SiO2 (P6_3/mmc): the share of Si replaced by Sn for a given lattice parameter c

The task is to find the share of Si replaced by Sn at which SiO2 (P6_3/mmc) has a lattice parameter c of 9.4376 Å, within 0.0800 Å. The calculations use PBEsol in SIESTA. Results can be obtained at 0, 25, 50, 75 and 100 % only.

A first calculation at 75 % yields 9.9252 Å. This is above the target. To learn which way to go, a second run is made at 100 %. It gives 10.3091 Å.

The linear estimate from the last two runs is about 43 %. The next run uses the nearest available setting, 50 %, and gives 9.4368 Å. The result is close enough to the target. No further runs are needed.